Using UPET with PET-MAD-S 1.6, candidates among 14 crystals that contain niobium are calculated one by one until one has a maximum zone-centre phonon frequency without LO shift of 724 cm⁻¹, within 20 cm⁻¹.

From previous calculations, the volume per atom of each candidate is listed below.

| candidate | volume per atom (Å³) |
|---|---|
| Nb2W3 (Fmmm) | 16.733 |
| Nb2Mo3 (C2/m) | 16.610 |
| NbNF (Cmmm) | 12.608 |
| TaNbB2 (P-6m2) | 14.681 |
| TaNb2Si3C6 (P3m1) | 12.260 |
| Nb3Al2WC2 (P3m1) | 14.194 |
| ZrNb3N4 (I4/mmm) | 11.139 |
| ZrNb3Si4 (Pmm2) | 16.558 |
| NbVPC (P-6m2) | 12.398 |
| ZrHfNbN3 (Imm2) | 11.559 |
| HfNbN2 (Cm) | 11.268 |
| HfNbMo2 (P2/m) | 17.476 |
| Nb2S5 (Cmmm) | 24.876 |
| Ti2Nb2CN3 (Cmmm) | 10.396 |

Earlier results for crystals that contain niobium show that those with a larger volume per atom mostly have a lower maximum zone-centre phonon frequency without LO shift. This guides the choice. Starting with ZrNb3Si4, the maximum zone-centre phonon frequency without LO shift comes out at 391 cm⁻¹. The result lies below the target. The next candidate therefore has a smaller volume per atom: Ti2Nb2CN3, at 10.396 Å³, which gives 726 cm⁻¹. That matches. Search done after two runs.